Candidates from 9 crystals of space group Cmmm that contain ruthenium are calculated one by one with PBE in VASP until one has a volume per atom of 13.87 Å³ within 0.20 Å³. The known mean atomic mass of the candidates is as follows:

```
candidate   mean atomic mass (u)
Al3Rh2Ru                   64.64
RuSnSe4                    89.28
Sr3Ru2SnO9                 48.51
Al2GaPtRu2                 86.82
Ru3O8                      39.20
Ta3RuO8                    64.33
Hf2NiRu                   129.19
Sr4RuMoO8                  48.25
Ni3RuSi8                   41.82
```

For crystals of space group Cmmm that contain ruthenium, earlier results indicate that the volume per atom is mostly larger where the mean atomic mass is higher. This guides the choice.

For the first candidate, Sr4RuMoO8, the volume per atom is 14.12 Å³. Too high. The next candidate has a lower mean atomic mass: Ni3RuSi8, at 41.82 u, gives 13.84 Å³. This crystal matches the target of 13.87 Å³ within tolerance and is the one sought, found after two runs.